Finding the biaxial strain in its plane that gives Hf2SnSe3S3 (single layer) the wanted film height

At which biaxial strain in its plane does the film height of Hf2SnSe3S3 (single layer) reach 3.120 Å, within 0.010 Å? To answer this I ran calculations with PET-MAD-S 1.6 in UPET. As it stands, we can compute results at -3, -1.5, 0, +1.5 and +3 % and at no other settings.

The calculation at 0 %, the first of the series, gave 3.209 Å. The result is too high, but a single run cannot indicate the direction. A second run at +1.5 % gave 3.145 Å. The last step went the right way but not far enough, so I went further, to +3 %. It gave 3.082 Å. The target of 3.120 Å falls between the results for the neighbouring settings +1.5 % and +3 %. Since neither result is within the tolerance, no setting qualifies. The best available is +1.5 %, with 3.145 Å, and a linear estimate between the two results gives about +2.1 %.